### Which of the crystals with the bcc structure has the elastic constant C44 we need

Which of these 8 crystals with the bcc structure has an elastic constant C44 of 171.5 GPa, to within 4.0 GPa? We work through them one at a time with PBEsol in VASP 6.6.1. From earlier calculations we already know the volume per atom of every candidate. Here they are:

| candidate | volume per atom (Å³) |
|---|---|
| Sc | 23.873 |
| Ti | 16.483 |
| Ni | 10.443 |
| Cu | 11.392 |
| Zr | 21.819 |
| Tl | 28.562 |
| K | 70.906 |
| Ba | 58.141 |

For crystals with the bcc structure, earlier results show an elastic constant C44 that is mostly lower where the volume per atom is larger. We let this guide which candidate to try.

First up is Ba, with a result of 11.2 GPa.

The result is below the target. We move to a smaller volume per atom and pick Ni (10.443 Å³), which gives 172.3 GPa.

The result lies within the tolerance, so this crystal is the one we wanted.